## Finding a target band gap among crystals that contain selenium

Which of these 11 crystals that contain selenium reaches a band gap of 1.08 eV, to within 0.10 eV? Candidates were calculated one by one, HSE06 in VASP 6.6.1. The structures had been relaxed with PBEsol beforehand. Candidates with their known mean atomic mass:

| candidate | structure | mean atomic mass (u) |
|---|---|---|
| Cd4Te3Se | Cc | 114 |
| MnHgTeSe | P3m1 | 116 |
| MgZnHg2Se4 | Pmm2 | 101 |
| Hf2SeN2 | Immm | 93 |
| GeSnSe2S2 | C2 | 69 |
| Zn2TeSe | R3m | 84 |
| Ca2TeSe | P4/mmm | 72 |
| Zn4Te2SeS | Amm2 | 78 |
| Ga2AgAsSeS | C222_1 | 72 |
| MnFePb4Te2Se4 | P3m1 | 126 |
| MgPbTeSe | R3m | 110 |

For crystals that contain selenium, previous results show a trend: higher mean atomic mass, mostly smaller band gap. The choice of candidates follows it.

1. MgPbTeSe first: 0.90 eV.
2. Since the value is too low, a lower mean atomic mass is needed. MgZnHg2Se4, with 101 u, gives 1.04 eV.

Within tolerance: MgZnHg2Se4 gives 1.04 eV. Total: two runs.